Calculations with LAK in VASP 6.6.1 are run on 10 crystals of space group Imm2 in turn. The aim is a minimum direct gap of 2.25 eV. The tolerance is 0.08 eV. PBEsol was used for an earlier relaxation of the crystal structures. The mean atomic mass of every candidate is already known and is listed below.

<table>
<tr><th>candidate</th><th>mean atomic mass (u)</th></tr>
<tr><td>MgZn2O3</td><td>34</td></tr>
<tr><td>AlGa2N3</td><td>35</td></tr>
<tr><td>Ga2In3Sb4As</td><td>105</td></tr>
<tr><td>SiSn</td><td>73</td></tr>
<tr><td>Al3As2P</td><td>44</td></tr>
<tr><td>Al7As2P3N2</td><td>33</td></tr>
<tr><td>NbVIr2O8</td><td>55</td></tr>
<tr><td>Cd3Te2Se</td><td>112</td></tr>
<tr><td>Ga2InSb2As</td><td>95</td></tr>
<tr><td>AlGaInSb3</td><td>96</td></tr>
</table>

The choice of candidates is guided by earlier results for crystals of space group Imm2. In these, the minimum direct gap is mostly smaller when the mean atomic mass is higher.

1. The search begins with SiSn, which gives a minimum direct gap of 0.27 eV.
2. This result is too low. The next candidate therefore has a lower mean atomic mass. It is MgZn2O3, with a mean atomic mass of 34 u. Its result is 2.20 eV.

Its result matches the target of 2.25 eV within the tolerance. This crystal is the one sought.